I wanted to find out which of 12 crystals that contain rhodium had a density of states near the Fermi level of 1.85 states/eV per atom, within 0.04 states/eV per atom. The candidates were calculated one at a time with r2SCAN in the unnamed plane-wave code. The mean atomic mass of each candidate was already known and is listed in the following table.

| candidate | mean atomic mass (u) |
|---|---|
| Al3AgPtRh (P4mm) | 81.13 |
| Al6RhIr (P-6m2) | 57.13 |
| Zr3Al3PdRh2 (P-62m) | 74.10 |
| CuRh (Pmmn) | 83.23 |
| PtRhMo2 (Pmm2) | 122.47 |
| MgRh (CsCl type) | 63.61 |
| Ni5RhMo2 (Amm2) | 73.53 |
| AgRhRu2 (P3m1) | 103.23 |
| Rh2SiGe (Pmc2_1) | 76.63 |
| RhIrWMo (Pmmm) | 143.73 |
| Pt3Rh (P4/mmm) | 172.04 |
| MnZnNiRh (Pmmm) | 70.48 |

For crystals that contain rhodium, earlier results had shown that a higher mean atomic mass mostly went with a higher density of states near the Fermi level. The next candidate was chosen with this in mind.

First, Rh2SiGe was calculated, giving a density of states near the Fermi level of 0.35 states/eV per atom. The value was too low. The next candidate therefore had a higher mean atomic mass: Pt3Rh, with 172.04 u, which gave 1.83 states/eV per atom. This was the crystal that was being looked for, so the search ended.